The aim was to find the biaxial strain in the (001) plane at which the strain normal to the plane of AgP2 (P2_1/c) reached 1.2 %, within 0.2 %. This was done with PBEsol calculations in VASP. The calculations were restricted to the settings -2, -1, +1 and +2 %, and no other values were accessible.

Starting at -2 %, the first result was 2.4 %. The value so far was too high. Since a crystal that is stretched in a plane usually gets thinner across it, the next run used +1 %, which gave -1.2 %. A straight line through the last two runs reached the target at about -1.0 %. The nearest available setting was -1 %, which gave 1.2 %. The result lay within the tolerance of the target, so the search for 1.2 % was complete after three runs.